We want to find the share of Sb replaced by P at which the lattice parameter c of Al3Ga2Sb3As2 (Cm) reaches 5.5826 Å, within 0.0200 Å. We answer this with calculations using PBE in VASP 6.6.1. The runs are limited to 0, 33.3, 66.7 and 100 %.

The first run is at 0 %. It gives 6.0063 Å. The search started at one end of the range, and the result was too high. That leaves only the settings on one side. I chose 33.3 % for the next run. The result was 5.8579 Å.

From the last two runs, a straight line puts the target near 95 %. We use 100 %, which is nearest. This gives 5.5889 Å. This is within the tolerance, and the search is finished.